Among 12 crystals of space group R-3m that contain bromine, the search is for a crystal with an elastic constant C13 of 19.23 GPa, allowing 0.50 GPa. Each candidate's elastic constant C13 is computed in turn with MACE-MPA-0 in MACE.

Previous calculations have established the formation energy of all the candidates, which are summarised in the table below.

| candidate | formation energy (eV/atom) |
|---|---|
| Mg2SbBr | -0.71 |
| CsIBr2 | -1.18 |
| Mg2PBr | -0.97 |
| SrCaBr4 | -2.21 |
| Zn2SbBr | -0.19 |
| Hg2BiBr | -0.12 |
| Mg2BiBr | -0.58 |
| Sn8Sb4Br3Cl | -0.29 |
| Sn8Sb4BrCl3 | -0.31 |
| Zn2AsBr | -0.28 |
| Cd2AsBr | -0.36 |
| Mg2AsBr | -0.92 |

Previous results for crystals of space group R-3m that contain bromine reveal that the formation energy and the elastic constant C13 tend to rise together, those with a higher formation energy mostly having a higher elastic constant C13. This helps to narrow the search.

The search starts with Sn8Sb4Br3Cl, which gives 25.10 GPa.

Too high, then. Moving to a lower formation energy leads to Mg2SbBr (-0.71 eV/atom), for which the calculation returns 20.83 GPa.

The target should lie near a formation energy of -0.87 eV/atom, by a straight line through the last two results. Mg2AsBr has -0.92 eV/atom, the nearest value left. The calculation gives 19.24 GPa.

That matches the target of 19.23 GPa, so this crystal is the one being looked for.